### Which of the crystals that contain carbon reaches a target Fermi velocity

The question is which of 13 crystals that contain carbon has a Fermi velocity of 6.28 ×10⁵ m/s, to within 0.20 ×10⁵ m/s. We answer it with r2SCAN calculations in VASP 6.6.1, one candidate at a time. Before these calculations, the crystal structures are relaxed with LDA.

Each candidate's mean atomic mass, known in advance, appears in the table below.

```
candidate          mean atomic mass (u)
Hf2BC (R-3m)                         95
HfMoAsC (P3m1)                       90
TaC (zinc blende)                    96
VBC (P-6m2)                          25
HfMoCO (P3m1)                        76
HfMoCN (P3m1)                        75
Fe2CO (R-3m)                         35
TiVCN (R3m)                          31
MoC (zinc blende)                    54
HfMoPC (P3m1)                        79
EuSiCO (P3m1)                        52
Hf2CN (R-3m)                         96
Hf2CN (P-3m1)                        96
```

For crystals that contain carbon, earlier results link a higher mean atomic mass to a higher Fermi velocity in most cases, which directs the search. Starting with Hf2CN (R-3m), we find a Fermi velocity of 9.72 ×10⁵ m/s. The value exceeds the target, and we choose MoC, whose mean atomic mass is lower at 54 u. It gives 4.12 ×10⁵ m/s. A linear estimate from the last two points suggests a mean atomic mass near 70 u. The closest remaining candidate is HfMoCN, at 75 u, giving 3.71 ×10⁵ m/s. With HfMoCN, the result moves the wrong way, against the rule of thumb. This means mean atomic mass does not account for everything, and we go on with the search. Since the result is too low, the next candidate has a higher mean atomic mass. For Hf2BC (95 u), we obtain 6.35 ×10⁵ m/s. This crystal therefore matches the target of 6.28 ×10⁵ m/s, and the search stops after four runs.